Looking through crystals of two elements to match a required mean nearest-neighbour distance

The question was which of 13 crystals of two elements would reach a mean nearest-neighbour distance of 1.55 Å, to within 0.04 Å. To answer it, the mean nearest-neighbour distance was calculated for one candidate after another with rev-vdW-DF2, using VASP. The following table lists the candidates with their mean atomic mass, which did not need to be calculated.

| candidate | structure | mean atomic mass (u) |
|---|---|---|
| PbS2 | P6_3mc | 90.44 |
| GaSe | P6_3/mmc | 74.35 |
| CdF2 | Pnnm | 50.14 |
| Cu3Pt | Cu3Au type | 96.43 |
| HfO2 | I4/m | 70.16 |
| MgC2 | rutile | 16.11 |
| GeC | rock salt | 42.32 |
| BTe | R-3m | 69.20 |
| SiC11 | P-6m2 | 13.35 |
| As2O3 | Fd-3m | 39.57 |
| InSe | P-6m2 | 96.90 |
| CuS | rock salt | 47.80 |
| CoBr2 | CdI2 type | 72.91 |

Earlier results showed a trend for crystals of two elements: those with a higher mean atomic mass mostly had a larger mean nearest-neighbour distance. This guided which candidate was tried.

First, CdF2 was calculated, giving a mean nearest-neighbour distance of 2.23 Å.

Because the result was too high, the search turned to a lower mean atomic mass. SiC11, with a mean atomic mass of 13.35 u, gave 1.50 Å.

The last two results, joined by a straight line, pointed to a mean atomic mass of about 15.87 u. The next candidate was therefore MgC2, with 16.11 u, and it gave 1.55 Å.

Since this was close enough to 1.55 Å, this crystal was the one looked for and the search ended after three runs.